## The shortest interatomic distance of CdCu2GeSe4 (I-42m) and the uniaxial strain along x that delivers it

Calculations with PBEsol, run in the unnamed code, are used to find the uniaxial strain along x that brings the shortest interatomic distance of CdCu2GeSe4 (I-42m) to 2.389 Å, allowing 0.001 Å either way. The calculations can only be run at a fixed set of settings, however: 0, +0.75, +1.5, +2.25 and +3 %.

The first run, at +2.25 %, gives 2.401 Å. At this point the value is too high. It is well established that stretching a crystal usually moves its atoms apart, so +0.75 % is the sensible next step. It gives 2.388 Å. That is within the tolerance, so the search stops here. Exactly 2.389 Å would come at roughly +0.865 %, to judge by interpolating between the runs.